### Finding the strain along [1-100] under uniaxial stress that gives Ag (R-3m) a chosen density

My aim was to find the strain along [1-100] under uniaxial stress for which the density of Ag (R-3m) comes to 10.67 g/cm³ with an accuracy of 0.01 g/cm³. I did this with PET-OMAD-S in UPET 0.3.1. Runs were possible only at -3, -1.5, 0, +1.5 and +3 %, so I had to choose from these values.

I began with a run at 0 %, which gave 10.77 g/cm³. Because stretching a crystal usually lowers its density, and my value was too high, I tried +3 % next and obtained 10.67 g/cm³. Because this result is within the tolerance of the target, I did not need any further runs.